Picking out one of the crystals that contain calcium by its transverse speed of sound

The task here is to pick out, from 13 crystals that contain calcium, one with a transverse speed of sound of 4.510 km/s to within 0.100 km/s. The transverse speed of sound is calculated one crystal after another, using r2SCAN in the unnamed plane-wave code. For reference, the mean atomic mass of each candidate, known beforehand:

```
candidate            structure  mean atomic mass (u)
Cs3Rb2Ca2As3              Imm2                  87.5
CaLi                 CsCl type                  23.5
Ca2MgTeO6                Fm-3m                  32.8
Ca3MgO4                 P4/mmm                  26.1
Ca6Ge2SO                  C2/m                  43.4
CaRuO3        cubic perovskite                  37.8
Ca2CdHgS4                 P3m1                  65.2
Ca2Ti2O5                P4/mmm                  28.4
Ca3SiN                   Pm-3m                  32.5
Ca2MgHg3O6                C2/m                  66.9
CaB6                     Pm-3m                  15.0
CaCoNiGe2                I-4m2                  60.6
Ca2Mg4TeS5                C2/m                  38.8
```

Guide for the choice: in earlier results for crystals that contain calcium, those with a higher mean atomic mass mostly have a lower transverse speed of sound.

1. First candidate: CaRuO3. Its transverse speed of sound comes out at 4.042 km/s.
2. Too low. Going to a lower mean atomic mass, I picked Ca3SiN (32.5 u), which gives 4.135 km/s.
3. The result is below the target, so the next candidate should have a lower mean atomic mass. Ca3MgO4 has 26.1 u and comes out at 5.067 km/s.
4. The last two results, joined by a straight line, point to a mean atomic mass of about 29.9 u. Among the candidates left, Ca2Ti2O5 is nearest, with 28.4 u, and gives 4.450 km/s.

That matches the target of 4.510 km/s, and the search is done after four runs.